# A search of crystals that contain sulfur for a given maximum zone-centre phonon frequency without LO shift

The question to be answered is which of 9 crystals that contain sulfur has a maximum zone-centre phonon frequency without LO shift of 211.7 cm⁻¹, within 4.0 cm⁻¹. The maximum zone-centre phonon frequency without LO shift is calculated for one candidate at a time with PBE+D3(BJ) in the unnamed plane-wave code.

Earlier calculations provide the volume per atom for every candidate, as given in the following table.

| candidate | volume per atom (Å³) |
|---|---|
| ZrHf2S6 (C2/m) | 21.706 |
| TiSnSeS3 (P3m1) | 20.744 |
| GaIn3Se3S (Pm) | 27.255 |
| ReMoS4 (Pmmn) | 17.039 |
| Sb2Te2S (R3m) | 28.478 |
| WSnS4 (Pmma) | 20.009 |
| NbSnS4 (P2/m) | 21.119 |
| FeS (P4/nmm) | 15.462 |
| Re2Se3S (P-6m2) | 18.321 |

For crystals that contain sulfur, earlier results indicate that the maximum zone-centre phonon frequency without LO shift is mostly lower where the volume per atom is larger. This trend is used in choosing the next candidate.

TiSnSeS3 is calculated first. The result is 364.1 cm⁻¹. This is too high, so a crystal with a larger volume per atom is taken next: GaIn3Se3S, whose volume per atom is 27.255 Å³. It gives 293.0 cm⁻¹. A value above the target calls for a crystal with a larger volume per atom. The choice falls on Sb2Te2S (28.478 Å³), which yields 209.3 cm⁻¹. Since the target of 211.7 cm⁻¹ is met within the tolerance, this crystal is taken as the answer.